**Data for NiPt2IrSi4 (Pm): volume per atom against biaxial strain in the (100) plane**

Sought: the biaxial strain in the (100) plane that gives NiPt2IrSi4 (Pm) a volume per atom of 14.68 Å³, within 0.02 Å³. All runs were made with PBE in VASP. No settings other than -0.75, 0, +0.75 and +1.5 % were considered in the calculations.

The first run, at 0 %, gives 14.41 Å³. The next run used +0.75 %, which gave 14.54 Å³. This setting was chosen on the side indicated by physics, since stretching a crystal usually gives it more volume and the preceding value was too low.

A straight line through the last two runs reaches the target at about +1.56 %. The nearest available setting is +1.5 %, which gives 14.69 Å³. This value lies within the tolerance, so the search was concluded after three runs.